This section searches 8 crystals of four elements for an elastic constant C11 of 51 GPa, within 10 GPa. Calculations are done individually with MACE 0.3.16, using MACE-MPA-0+D3(BJ). Values of mean nearest-neighbour distance for each candidate, from earlier calculations, are listed below.

| candidate | structure | mean nearest-neighbour distance (Å) |
|---|---|---|
| Li2TaNbO6 | R-3 | 1.984 |
| CuSbPI | P3m1 | 2.624 |
| LuNbSi2O8 | I-4m2 | 1.721 |
| AlGaSeS | P3m1 | 2.391 |
| K2ZnH2Br2 | P4/mmm | 2.460 |
| K4NiPtH4 | P4/mmm | 2.081 |
| LaTaSi2O8 | I-4m2 | 1.749 |
| Ga2InBiO6 | R3 | 2.020 |

Among crystals of four elements, a larger mean nearest-neighbour distance has mostly been found together with a lower elastic constant C11 in earlier results. This trend is used to select candidates.

The search starts with LuNbSi2O8, which gives 389 GPa.

Since the value is above the target, K2ZnH2Br2 is chosen next for its larger mean nearest-neighbour distance of 2.460 Å. It yields 48 GPa.

This is the required crystal. The search is complete after two runs.